Calculations with PET-MAD-S 1.6 in UPET are used to determine the biaxial strain in its plane at which the film height of GeTe (single layer) equals 2.72 Å, within 0.01 Å. Runs can be performed at -1, 0, +1 and +2 %, and at no other setting.

The search starts at 0 %, with a result of 2.75 Å. This is above the target, and a single run does not show which way to go, so a second run is made at -1 %. It gives 2.79 Å. A straight line through the last two runs reaches the target at about +0.7 %. The nearest available setting is +1 %, which gives 2.72 Å. The result agrees with the target of 2.72 Å within the tolerance, so no further runs were made.